### Finding a crystal with a chosen volume per atom among crystals of space group C2/c that contain germanium

We search 13 crystals of space group C2/c that contain germanium for a volume per atom of 21.5 Å³, allowing 0.4 Å³ either way. One candidate at a time, the volume per atom is calculated with r2SCAN in VASP.

Here is the mean atomic mass of each candidate, known before the search begins.

```
candidate  mean atomic mass (u)
Y2Ge2O7                   39.55
TiSiGe                    49.53
CaGe2O5                   33.17
SiGe                      50.36
Ge2SnO6                   40.00
GeO2                      34.88
Al2Ge2O7                  28.29
Ga2Ge2O7                  36.06
SiGe2                     57.78
Ge3TeSe2                  83.91
Si2GeO6                   24.98
Sc2Ge2O7                  31.56
MgZnGe2O6                 33.09
```

Among crystals of space group C2/c that contain germanium, a higher mean atomic mass usually goes with a larger volume per atom, according to earlier results. This helps us decide which candidate to try next.

Starting with GeO2, we find a volume per atom of 15.4 Å³. The result is below the target. We therefore move to a higher mean atomic mass and try SiGe2 (57.78 u), which gives 21.8 Å³. This is the crystal that meets the target, found after two runs.